Matching a target density among crystals that contain carbon

The aim was to find which of 12 crystals that contain carbon had a density of 5.616 g/cm³, within 0.400 g/cm³. The density was calculated with PBE in the unnamed plane-wave code, one candidate at a time.

The mean atomic mass was already known for every candidate, as listed below.

```
candidate,structure,mean atomic mass (u)
HfC,P3m1,95.3
AlGaC4N4,Cmmm,20.1
Si6C,P6/mmm,25.8
HfC5,Immm,39.8
ZnC2,P6/mmm,29.8
ReSbC3,P6/mmm,68.8
TiW3C4,P4/mmm,80.9
TaC,rock salt,96.5
Ru2AlC,P6_3/mmc,60.3
Si5C19,P3m1,15.4
Si5C3,P-4m2,22.1
WC4,P-6m2,46.4
```

Among crystals that contain carbon, a higher mean atomic mass had mostly gone with a higher density in earlier results, and the candidates were chosen accordingly.

First, ZnC2 was calculated, giving 3.060 g/cm³.

A result that low called for a higher mean atomic mass. The next candidate, WC4, with a mean atomic mass of 46.4 u, gave 7.543 g/cm³.

A linear estimate through the last two results suggested a mean atomic mass near 39.3 u. The nearest remaining candidate, HfC5 at 39.8 u, yielded 4.812 g/cm³.

The search was stopped at this point. Judged by the results and by the rule behind the search, the crystal sought should have had a mean atomic mass from 39.8 u to 46.4 u. None of the untried candidates lay within these bounds. The closest value recorded, 4.812 g/cm³, belonged to HfC5.